# Finding a match for a given minimum direct gap in crystals of three elements

Task: find which of 11 crystals of three elements has a minimum direct gap of 2.262 eV, within 0.200 eV. The minimum direct gap is calculated for one candidate at a time, with PBE0@PBE in GPAW. The input structures had already been relaxed using PBE.

For every candidate, the mean atomic mass is known in advance. It is given below.

```json
[
  {"candidate": "TaNbO5", "structure": "C2/m", "mean atomic mass (u)": 50.6},
  {"candidate": "Na2MoO4", "structure": "spinel", "mean atomic mass (u)": 29.4},
  {"candidate": "RbHO", "structure": "Cmcm", "mean atomic mass (u)": 34.2},
  {"candidate": "K3BrCl2", "structure": "Immm", "mean atomic mass (u)": 44.7},
  {"candidate": "SnPb2S4", "structure": "Ama2", "mean atomic mass (u)": 94.5},
  {"candidate": "HfSn3O8", "structure": "C2/m", "mean atomic mass (u)": 55.2},
  {"candidate": "CaMg2As2", "structure": "P-3m1", "mean atomic mass (u)": 47.7},
  {"candidate": "ZrHfSe4", "structure": "I4_1/a", "mean atomic mass (u)": 97.6},
  {"candidate": "GeSn3O8", "structure": "Pmmm", "mean atomic mass (u)": 46.4},
  {"candidate": "ZnCdO2", "structure": "Pmn2_1", "mean atomic mass (u)": 52.4},
  {"candidate": "Si2N2O", "structure": "Cmc2_1", "mean atomic mass (u)": 20.0}
]
```

In earlier results for crystals of three elements, mean atomic mass and minimum direct gap mostly move in opposite directions. A higher mean atomic mass points to a smaller minimum direct gap. The next candidate is picked on that basis. Si2N2O is calculated first and gives 7.143 eV. The result is above target. We move to a higher mean atomic mass and pick SnPb2S4 (94.5 u). Result: 3.239 eV. Too high. Next is a crystal with a higher mean atomic mass: ZrHfSe4, at 97.6 u. It gives 2.407 eV. This is the crystal that was looked for. The search ends after three runs.